The aim is to find the strain along [1-100] under uniaxial stress at which Si5Ge4C (R3m) has a volume per atom of 19.32 Å³, to within 0.01 Å³. Calculations were performed with PBEsol using the unnamed code. Results exist for the settings 0, +1, +2 and +3 % only. Intermediate settings were not computed.

Starting at 0 %, the value obtained is 19.05 Å³. As stretching a crystal usually gives it more volume, and the value obtained so far was too low, the search continued with +1 %. The result was 19.14 Å³. A linear estimate from the last two results places the target near +3.0 %. The closest setting, +3 %, gives 19.33 Å³. This is within the tolerance, and the search ends here.